### Target formation energy of Ta3Nb3Sn2 (Pmm2): scan in share of Nb replaced by Zr

This section finds the share of Nb replaced by Zr giving Ta3Nb3Sn2 (Pmm2) a formation energy of -0.155 eV/atom, within 0.003 eV/atom, using PET-MAD-S 1.6 calculations in UPET. The data set contains runs at 0, 33.3, 66.7 and 100 % and at no other settings.

At 33.3 %, the first calculation yields -0.163 eV/atom. The value is below the target, and the direction of change is not yet known. A second run at 0 % gives -0.154 eV/atom.

This is within the tolerance, and the search ends. Interpolation between runs places exactly -0.155 eV/atom at about 3.7 %.